### Ba2ZrTiO6 (P4/mmm): pressure required for a given density

The pressure at which the density of Ba2ZrTiO6 (P4/mmm) equals 6.365 g/cm³, to within 0.010 g/cm³, is found by calculations in GPAW 26.7.0 with PBEsol. The set of settings for which results can be obtained is limited to 0, 1.5, 3, 4.5 and 6 GPa.

Starting at 0 GPa gives 6.202 g/cm³. The last result is too low, and pressure raises the density. Accordingly, 3 GPa is tried next. It yields 6.309 g/cm³.

A line through the last two points meets the target at about 4.6 GPa. The run at 4.5 GPa, the nearest setting, yields 6.360 g/cm³. The tolerance is met, so no further run is needed.